### Setting the volume per atom of MgTe (NiAs type) by means of share of Mg replaced by Ni

The task is to find the share of Mg replaced by Ni at which the volume per atom of MgTe (NiAs type) reaches 17.757 Å³, within 0.400 Å³. Calculations with PBEsol in the unnamed code answer this. Calculations are available only at 0, 66.7, 83.3 and 100 %.

A first calculation at 66.7 % yields 20.143 Å³.

The value so far is above the target. The direction of change is not yet known. A second run at 100 % gives 17.678 Å³. This is within the tolerance. The search ends here.